For C (single layer), I want to know at which biaxial strain in its plane the work function equals 4.615 eV to within 0.010 eV. I run SIESTA 5.4.2 with LDA at a series of settings to find out. For this question I am limited to the settings -1, 0, +1 and +2 %, and I cannot place runs between them.

My first calculation was at −1 %. The result is 4.541 eV. First run: extreme setting, value too low. Remaining settings lie on one side. Run at +1 % gives 4.701 eV. The linear estimate from the last two runs is about −0.1 %. At 0 %, the nearest setting I can use, the result is 4.622 eV. With that, the target of 4.615 eV is met within the tolerance, after three runs in total.